### Finding a crystal with a wanted band gap among crystals of space group I4_1/a

I searched 12 crystals of space group I4_1/a for a band gap of 7.621 eV, allowing 0.100 eV. The calculations were made with mBJ in VASP 6.6.1, one candidate after another. The structures were not relaxed in these calculations but had been relaxed with PBEsol before. The known values of mean atomic mass for the candidates are these:

| candidate | mean atomic mass (u) |
|---|---|
| InAsO4 | 42 |
| ZrTiO4 | 34 |
| K2Si2O5 | 24 |
| ScNbO4 | 34 |
| TiSnO4 | 38 |
| CaAu2O4 | 71 |
| WPbO4 | 76 |
| VInO4 | 38 |
| KTcO4 | 33 |
| SrAu2O4 | 78 |
| BiAsO4 | 58 |
| SrWO4 | 56 |

To choose the next candidate, I relied on earlier results for crystals of space group I4_1/a: those with a higher mean atomic mass mostly show a smaller band gap.

The first calculation, for CaAu2O4, gave 2.494 eV.

The result being too low, the next candidate was K2Si2O5, which has a lower mean atomic mass (24 u). It gave 7.626 eV.

This crystal is therefore the one sought, found after two runs.